Target mean nearest-neighbour distance in crystals that contain tellurium: candidate search

The question is which of 10 crystals that contain tellurium reaches a mean nearest-neighbour distance of 2.7996 Å within 0.0100 Å. Calculations with Stillinger-Weber in LAMMPS address one candidate at a time.

Candidates and their known mean atomic mass:

```
candidate      structure  mean atomic mass (u)
Zn2CdHgTe4           R3m                   119
ZnCdTe2              R3m                   108
Zn2TeSe              R3m                    84
Zn3Hg3Te4Se2        P3m1                   122
Zn6CdTe5Se2          R3m                    93
CdHg4Te5             R3m                   155
Zn2Cd2TeS3          P3m1                    72
Zn2Hg2TeSe3           Pm                   112
Cd3Hg3Te3Se2S         Cm                   126
HgCdTe2               Cm                   142
```

Guide for the choice: in earlier results on crystals that contain tellurium, those with a higher mean atomic mass mostly had a larger mean nearest-neighbour distance. First candidate: Cd3Hg3Te3Se2S. Its mean nearest-neighbour distance is 2.6309 Å. The value is too low. CdHg4Te5, with a higher mean atomic mass of 155 u, comes next and gives 2.7978 Å. This is the crystal that was sought. The search ends.